Matching a target band gap among crystals of space group P-4m2

To identify which of 14 crystals of space group P-4m2 has a band gap of 3.54 eV within 0.10 eV, we calculate the candidates one at a time with WC in GPAW. The calculations start from structures relaxed with PBEsol. Each candidate's mean atomic mass, known in advance, appears in the table below.

| candidate | mean atomic mass (u) |
|---|---|
| Li4Ti2SiGeO10 | 21 |
| GaInAs2 | 84 |
| HfTiO4 | 48 |
| Hf3SnO8 | 65 |
| GaInP2 | 62 |
| HfVO4 | 49 |
| Hf3NbO8 | 63 |
| Li4Ti2SiPbO10 | 29 |
| LuTaO4 | 70 |
| HgCdSe2 | 118 |
| In2SbN | 91 |
| CsZrCuN2 | 63 |
| HgCdTe2 | 142 |
| Al2GaIn3Sb6 | 100 |

Among crystals of space group P-4m2, a higher mean atomic mass mostly goes with a smaller band gap in earlier results. We use this trend to choose the next candidate.

1. Starting with Hf3SnO8, we find a band gap of 2.61 eV.
2. This is too low, so we turn to a crystal with a lower mean atomic mass: HfTiO4, with 48 u, gives 2.39 eV.
3. The result for HfTiO4 moves away from the target, against the rule of thumb, so mean atomic mass alone does not determine the outcome. We continue the search. Being below the target, this points to a crystal with a lower mean atomic mass, and Li4Ti2SiGeO10, at 21 u, yields 3.47 eV.

The result identifies this crystal as the one sought.